Question: which of 17 crystals of space group Imm2 has a formation energy of 0.243 eV/atom, within 0.060 eV/atom? We calculate the formation energy with PET-OMat-S in UPET, one candidate at a time.

The mean atomic mass of every candidate is already known:

| candidate | mean atomic mass (u) |
|---|---|
| YAlGaN3 | 37.9 |
| Al7As2P3N2 | 32.8 |
| Al2GaAsP2 | 43.4 |
| Sc2AlN3 | 26.5 |
| GaB2N3 | 22.2 |
| Al4GaAs5 | 55.2 |
| TaNb2CN2 | 67.8 |
| HfTi2Nb2C2N3 | 52.6 |
| SiGe | 50.4 |
| YZnCu | 72.6 |
| Ga2InAs3 | 79.8 |
| In3SbAs2 | 102.7 |
| Ca2MgZnPd | 55.3 |
| YScAlN3 | 33.8 |
| CoIrRuSi6 | 57.9 |
| Al3In2AsP4 | 50.9 |
| GeSn2Pb7 | 176.0 |

Among crystals of space group Imm2, a higher mean atomic mass has mostly gone with a higher formation energy in earlier results, so the search uses that. Al3In2AsP4 first. Its formation energy is -0.446 eV/atom. The value falls short. A higher mean atomic mass should help, so In3SbAs2, at 102.7 u. It gives -0.185 eV/atom. Too low, so we go to a higher mean atomic mass: GeSn2Pb7 (176.0 u), which gives 0.240 eV/atom. That fits, so the search stops with this crystal after three runs.